**Determination of the strain along [0001] under uniaxial stress at which Ti4TaC5 (R-3m) attains a target mean nearest-neighbour distance**

The aim is to find the strain along [0001] under uniaxial stress at which the mean nearest-neighbour distance of Ti4TaC5 (R-3m) equals 2.172 Å to within 0.001 Å. Calculations were performed with r2SCAN in VASP 6.6.1. Calculations are available only at -1.5, 0, +1.5 and +3 %.

Starting at +1.5 %, the calculation gives 2.181 Å.

The value obtained so far is too high, and stretching a crystal usually moves its atoms apart. The search therefore moved to -1.5 %, where the result is 2.168 Å.

A linear estimate based on the last two runs gives about -0.6 %. Of the available settings, 0 % is closest. It yields 2.174 Å.

The search ends without a setting within the tolerance. The target of 2.172 Å falls between the results at -1.5 % and 0 %, which are neighbours. Of these, 0 % comes closest with 2.174 Å. A linear estimate puts the target at about -0.5 %.